Goal: a surface energy of 0.529 J/m² ± 0.050 J/m² among 12 films that contain zinc. Candidates are calculated one by one (r2SCAN+rVV10, the unnamed code).

Each candidate's mean nearest-neighbour distance, taken from earlier calculations, is listed below.

| candidate | crystal structure | film | mean nearest-neighbour distance (Å) |
|---|---|---|---|
| ZrZnN2(11-20) | P3m1 | 4.9 Å | 1.93 |
| Mg2ZnO3(010) | Immm | 4.3 Å | 2.10 |
| MgZnO2(11-20) | R3m | 6.5 Å | 1.90 |
| Mg2ZnHgO4(010) | Amm2 | 15.9 Å | 1.97 |
| ZnInAsTe(11-20) | R3m | 8.6 Å | 2.52 |
| MgZn3O4(11-20) | P3m1 | 8.2 Å | 1.92 |
| MgZn2CdO4(010) | Amm2 | 12.0 Å | 1.94 |
| ZnSnAsP(010) | Cc | 12.2 Å | 2.41 |
| Y2ZnNiO6(11-20) | R-3 | 5.4 Å | 1.93 |
| ZnS(11-20) | wurtzite | 5.8 Å | 2.27 |
| InGaZnO4(11-20) | R3m | 8.4 Å | 1.94 |
| ZnMoO4(001) | P2/c | 7.3 Å | 1.82 |

Among films that contain zinc, a larger mean nearest-neighbour distance has mostly gone with a lower surface energy in earlier results, and the choice follows this.

1. The first candidate is ZnSnAsP(010), with a surface energy of 0.864 J/m².
2. Too high. Next is ZnInAsTe(11-20), whose mean nearest-neighbour distance is larger (2.52 Å). Result: 0.564 J/m².

This matches 0.529 J/m² within the tolerance, so this crystal is the one looked for.